The question addressed was at what share of P replaced by Sb the volume per atom of AlBPN (P3m1) would be 11.5 Å³, with a tolerance of 0.1 Å³. It was answered by a series of PBEsol calculations in GPAW. Only the settings 0, 33.3, 66.7 and 100 % were accessible to the calculations.

Starting at 33.3 %, the calculation gave a value of 12.3 Å³.

The value was above the target. To establish the direction of change, a second run was made at 66.7 %, and it gave 13.3 Å³.

From a linear estimate based on the last two runs, the target was expected at about 7 %. The next run, at 0 %, gave 11.5 Å³.

This value satisfied the tolerance set for the target, and the search finished after three runs in total.